## The volume per atom of Mn6PdIr (P-6m2) as a function of strain along [0001] under uniaxial stress

I looked for the strain along [0001] under uniaxial stress at which Mn6PdIr (P-6m2) has a volume per atom of 11.291 Å³, allowing 0.007 Å³ either way, and used PET-OMAD-S in UPET 0.3.1 for every run. The available settings are -1.6, -0.8, 0, +0.8 and +1.6 %. No runs are possible between or beyond these values.

The search began at 0 %, with a result of 11.323 Å³. The value so far is too high. Since stretching a crystal usually gives it more volume, I moved to -1.6 %, which gave 11.255 Å³.

Drawing a straight line through the last two results, I expected the target near -0.75 %. The closest setting I could use was -0.8 %, which gave 11.287 Å³. Since this lies within the tolerance, no further runs were needed. The search took three runs in total.